**Target maximum zone-centre phonon frequency without LO shift of Sb2TeS2 (I4/mmm): search over pressure**

At which pressure does the maximum zone-centre phonon frequency without LO shift of Sb2TeS2 (I4/mmm) reach 292 cm⁻¹, within 2 cm⁻¹? This is determined by calculations with PBEsol in VASP 6.6.1. No settings other than 0, 2, 4 and 8 GPa were considered in the calculations.

At 2 GPa, the first run yields 303 cm⁻¹. The result lies above the target. To find the direction, a second run is performed at 4 GPa, which yields 314 cm⁻¹. The target is estimated at about 0.0 GPa by a straight line through the two latest runs. The nearest setting that can be used is 0 GPa, and it gives 291 cm⁻¹. The target of 292 cm⁻¹ is met at 0 GPa, with 291 cm⁻¹, after three runs.